# Finding the biaxial strain in the (001) plane that gives Ni2PtRuGe4 (Pm) a chosen volume per atom

For Ni2PtRuGe4 (Pm), which biaxial strain in the (001) plane gives a volume per atom of 14.512 Å³, within 0.030 Å³? We answer this with calculations in the unnamed plane-wave code, using PBEsol. The choice of settings is limited to -1.2, 0, +1.2 and +2.4 %, and no further values can be calculated.

The first run, at 0 %, gives 14.451 Å³. So far the result is too low. Given that stretching a crystal usually gives it more volume, the setting on the side indicated is +2.4 %, and it yields 14.716 Å³. Between 0 % and +2.4 % the value passes through the target. A run at +1.2 %, within that range, gives 14.586 Å³. The target of 14.512 Å³ lies between the results for 0 % and +1.2 %, which are neighbouring settings, yet neither result falls within the tolerance. The closer of the two is 0 %, with 14.451 Å³. A straight line between the two results reaches the target at about +0.5 %.